**Which strain along [0001] under uniaxial stress gives Co2Ni2PdPt (P3m1) the wanted density**

The aim is to find the strain along [0001] under uniaxial stress at which Co2Ni2PdPt (P3m1) has a density of 11.778 g/cm³, to within 0.009 g/cm³. Calculations use SevenNet-0 in SevenNet 0.13.0. The setting can take the values -1.6, -0.8, 0, +0.8 and +1.6 %, and runs at intermediate settings are not possible.

Starting from +1.6 %, the calculation returns 11.627 g/cm³. The value so far is too low. Since stretching a crystal usually lowers its density, the next run moves to 0 %. It gives 11.727 g/cm³.

A linear estimate from the last two runs puts the target near -0.82 %. We run at -0.8 %, the closest available setting, and obtain 11.773 g/cm³. That meets the target of 11.778 g/cm³ within the tolerance. The search ends after three runs.